## Tuning the c-axis lattice thermal conductivity at 300 K of ZnO (wurtzite) by biaxial strain in the (0001) plane

At which biaxial strain in the (0001) plane does the c-axis lattice thermal conductivity at 300 K of ZnO (wurtzite) reach 65.08 W/(m K), within 0.30 W/(m K)? Calculations with PET-MAD-S 1.6 in UPET answer this. Runs are available only at -0.8, 0, +0.8 and +1.6 %.

The run at 0 % comes first and gives 64.49 W/(m K).
Too low, but the direction is not yet known, so the next run is at +1.6 %. It gives 57.62 W/(m K).
The last step went the wrong way, so the next run is on the other side, at -0.8 %. It gives 66.14 W/(m K).
Settings -0.8 % and 0 % are neighbours, and the target of 65.08 W/(m K) lies between their results. Neither result falls within the tolerance. The closest is 0 %, with 64.49 W/(m K). A linear interpolation between the two reaches the target at about -0.29 %.